This section determines the biaxial strain in the (0001) plane that brings the volume per atom of Sn3SeS5 (P3m1) to 22.33 Å³, to within 0.03 Å³, using PBE+D3(BJ) as implemented in GPAW. Calculations are available only at the settings -2.25, -1.5, -0.75 and 0 %.

A first calculation at 0 % gives a value of 22.92 Å³. At this stage the value was too high. It is known that stretching a crystal usually gives it more volume. The search therefore turned to −0.75 %, and the result was 22.73 Å³. A linear estimate from the last two results places the target near −2.33 %. The closest setting that can be used is −2.25 %, and it yields 22.32 Å³. This is close enough to the target of 22.33 Å³, and the search stops.